A minimum direct gap of 3.223 eV, within 0.004 eV, was sought for YScO3 (P6_3/mmc) by varying the biaxial strain in the (10-10) plane. All runs were performed with PBE in SIESTA. Only the values -1.2, 0, +1.2 and +2.4 % can be sampled in the calculations.

The search was begun at 0 %, where 3.199 eV was obtained. As the value was too low and the direction of change was not yet known, a second run was made at +1.2 %. It gave 3.169 eV. A straight line through the last two runs reaches the target at about -1.0 %. The nearest available setting, -1.2 %, gave 3.225 eV. The target of 3.223 eV was thus met within the tolerance, and no further runs were made.